This section searches 11 crystals that contain lead for one whose minimum direct gap is 3.3 eV, within 0.1 eV. Each candidate is calculated in turn with rev-vdW-DF2 in Quantum ESPRESSO 7.5.

For each candidate, the formation energy is already known from earlier calculations and is given below.

```
candidate   structure  formation energy (eV/atom)
PbF2             Pnma                     −2.4799
Pb4TeSeS2        Pmm2                     −0.4915
BePbS2           P3m1                     −0.6567
PbBr2       CdI2 type                     −1.1372
SnPb4Te4Se        R3m                     −0.4099
CdPb2Br6         P3m1                     −1.0983
Sc4PbTe7        P-3m1                     −1.0726
SnPb7Se6S2         Pm                     −0.5815
Pb8Te3Se4S         Pm                     −0.4930
SnPbF4         C222_1                     −2.4051
Sn2Pb2Se3S         Pm                     −0.5415
```

Since earlier results for crystals that contain lead show that those with a higher formation energy mostly have a smaller minimum direct gap, the formation energy of each candidate offered a guide to where its minimum direct gap would lie.

Starting with SnPb7Se6S2, the calculation gives 0.2 eV.

The result is too low. Turning to a lower formation energy, the next candidate is SnPbF4 (−2.4051 eV/atom), which gives 3.3 eV.

This is the crystal sought, since its result meets the target of 3.3 eV.